The runs below search for the pressure that gives Zn3AlInO6 (R3m) a band gap of 0.497 eV, allowing 0.030 eV either way. They were done with SCAN in VASP 6.6.1. The calculations use structures that had first been relaxed with PBEsol. The data set contains runs for 0, 2.5, 5 and 10 GPa, and for no other settings.

The first setting tried is 0 GPa, and the result is 0.647 eV. The search started at one end of the available settings. That first value is too high, so the remaining candidates all lie on one side, and 5 GPa comes next. Its result is 0.334 eV. A straight line through the last two runs reaches the target at about 2.4 GPa. The nearest available setting is 2.5 GPa, which gives 0.493 eV. That lies close enough to the target of 0.497 eV, so no further runs are needed.